Calculations with PBEsol, run in VASP, are used to find the pressure that gives MoB2 (P6/mmm) a volume per atom of 8.318 Å³ within 0.020 Å³. Runs can be carried out at the following settings only: 0, 5, 10, 15 and 20 GPa.

At 0 GPa, the first calculation yields 8.639 Å³. The value obtained is too high. Physically, pressure lowers the volume per atom. The search accordingly proceeds to 5 GPa, with a result of 8.510 Å³.

The direction was correct but the distance insufficient, so 10 GPa is tried next. It yields 8.389 Å³. Drawing a straight line through the last two results places the target at about 12.9 GPa. The run is made at 15 GPa, the nearest setting, and gives 8.275 Å³. No setting meets the tolerance. The target of 8.318 Å³ lies between the results for 10 GPa and 15 GPa, which are neighbouring settings, but neither result is close enough. The closer of the two is 15 GPa, with 8.275 Å³. A straight line between the two results reaches the target at about 13.1 GPa.

The runs described above are tabulated here in chronological order.

| pressure (GPa) | volume per atom (Å³) |
|---|---|
| 0 | 8.639 |
| 5 | 8.510 |
| 10 | 8.389 |
| 15 | 8.275 |